**Finding a crystal with the wanted lattice parameter b among crystals of space group I2_12_12_1**

I was looking for one among 11 crystals of space group I2_12_12_1 with a lattice parameter b of 5.54 Å, to within 0.03 Å. Each candidate was calculated in turn in UPET 0.3.1 using PET-MAD-S 1.6+D3(BJ). For every candidate the mean atomic mass was already available, as listed below.

| candidate | mean atomic mass (u) |
|---|---|
| InAgSeS | 83.43 |
| TiSeS | 52.97 |
| Al4AsP3 | 34.47 |
| In4AsP3 | 78.39 |
| InAgTeSe | 107.32 |
| ZnSnAsP | 72.50 |
| Ga3CuAsPTe2 | 79.23 |
| AlAgTeSe | 85.36 |
| InAgTeS | 95.59 |
| AlGaAsP | 50.65 |
| ZnSiAsP | 49.84 |

In earlier results for crystals of space group I2_12_12_1, the lattice parameter b was mostly larger when the mean atomic mass was higher, which I used to pick the next candidate.

First I calculated In4AsP3. Its lattice parameter b was 5.92 Å. Since the value was too high, I went for TiSeS, with a lower mean atomic mass of 52.97 u. It came out at 5.55 Å. After two runs, TiSeS gave 5.55 Å, which was within tolerance.